The ionisation energy of 10 films that contain arsenic is to be calculated with PBE+D3 in CP2K 2026.2, one candidate at a time, until one meets 4.852 eV within 0.060 eV. The crystal structures used here had been relaxed beforehand with a different method, PBEsol. The candidates and their band gaps, known from earlier calculations, are listed below.

```
candidate          crystal structure                     film  band gap (eV)
GaIn4As2P3(11-20)                R3m                    8.3 Å          1.190
Cd2As2O7(110)                   C2/m                   16.4 Å          1.861
In3Sb2As(10-10)                    –  12 Å, As at the surface          0.560
GaAs(11-20)                 wurtzite                   12.0 Å          1.162
AlInAsP(11-20)                  P3m1                    4.1 Å          1.931
Ga3In2As5(100)                    C2                   18.5 Å          0.884
Al5As2P3(100)                   Imm2                    3.9 Å          2.203
Al2SbAs(11-20)                  P3m1                   10.4 Å          1.054
GaIn2As3(100)                   Imm2                    6.3 Å          0.351
AlGaAsN(11-20)                   R3m                    5.4 Å          0.344
```

Among films that contain arsenic, a larger band gap has mostly gone with a higher ionisation energy in earlier results, which helped direct the search. We begin with Ga3In2As5(100), which gives 4.599 eV. The value falls short of the target, so the next candidate has a larger band gap. This is GaAs(11-20), with 1.162 eV, and it gives 4.864 eV. Since this result lies within the tolerance, the crystal is the one sought, and no further candidates were needed.